The aim is to find, among 11 crystals that contain titanium, a crystal with a volume per atom of 12.095 Å³, accepted within 0.400 Å³. Each candidate is calculated separately with PET-OMat-S+D3(BJ), using UPET 0.3.1. Each candidate's mean atomic mass is already known. The table below lists these values.

| candidate | structure | mean atomic mass (u) |
|---|---|---|
| Ti3GeO8 | Cm | 28.7 |
| ZrTiO4 | Pmn2_1 | 33.8 |
| Sr2TiSnO6 | I4/m | 43.8 |
| Hf2TiS6 | C2/m | 66.4 |
| TiWO5 | I4mm | 44.5 |
| Cs2TiAg2Te4 | P4_2/mcm | 115.5 |
| PbTiO3 | cubic perovskite | 60.6 |
| Ca2Ti3O8 | C2/m | 27.1 |
| Ba2HfTiO6 | P4/mmm | 59.7 |
| HfTiO4 | Pmma | 48.4 |
| TiSnS4 | Imma | 49.1 |

In earlier results for crystals that contain titanium, the volume per atom mostly rises with the mean atomic mass, so that a higher mean atomic mass goes with a larger volume per atom. The candidates are chosen accordingly.

The first crystal to be calculated is TiWO5, and the result is 17.815 Å³.

Because the value is too high, the search turns to Ca2Ti3O8, which has a lower mean atomic mass (27.1 u). The calculation gives 12.327 Å³.

This crystal is the one that was looked for, so the search ends here.